This search asks which biaxial strain in the (0001) plane gives GaP (wurtzite) a mean nearest-neighbour distance of 2.3948 Å, within 0.0009 Å. The calculations are done with PBE in VASP. Runs can be done at 0, +1, +2 and +3 %, but not at any setting in between or beyond.

At 0 %, the first result is 2.3805 Å.

So far the value is too low. Since stretching a crystal usually moves its atoms apart, the next setting to try is +1 %, which gives 2.3946 Å.

That meets the target: at +1 % the result is 2.3946 Å, after two runs in total.